Calculations with PBE, carried out in the unnamed plane-wave code, are used to find the share of In replaced by Al at which GaIn3AsP3 (Cm) has a lattice parameter b of 4.1232 Å, to within 0.0200 Å. At settings other than 0, 33.3, 66.7 and 100 %, no runs could be done.

The search begins at 66.7 %, where the result is 4.0140 Å. This value is too low. Since a single run does not indicate in which direction to proceed, a second run is made at 33.3 %. It gives 4.0777 Å. A linear estimate from the last two results places the target near 9 %. The run is made at 0 %, the closest available setting, and yields 4.1701 Å. The search ends without a setting that satisfies the tolerance. The results for 0 % and 33.3 %, which are neighbours in the available range, enclose the target of 4.1232 Å. The closer one belongs to 33.3 % and equals 4.0777 Å. The linear estimate for the target is 17 %.